We seek the share of Pd replaced by Ag at which Co5Pd2 (R-3m) has a density of 9.222 g/cm³, to within 0.030 g/cm³, and determine it with MACE-MPA-0 calculations in MACE 0.3.16. We are restricted to the settings 0, 25, 50, 75 and 100 %, since these are the only ones for which calculations can be run.

Starting at 25 %, we find 9.584 g/cm³. That lies above the target, but from one point we cannot yet tell the direction. A second run at 0 % gives 9.707 g/cm³. A straight line through the last two points meets the target at about 99 %. The nearest available setting, 100 %, yields 9.207 g/cm³. The target of 9.222 g/cm³ is thus met within the tolerance, and the search ends.

All runs discussed so far are collected in the following table, in the order in which they were carried out.

| share replaced (%) | density (g/cm³) |
|---|---|
| 25 | 9.584 |
| 0 | 9.707 |
| 100 | 9.207 |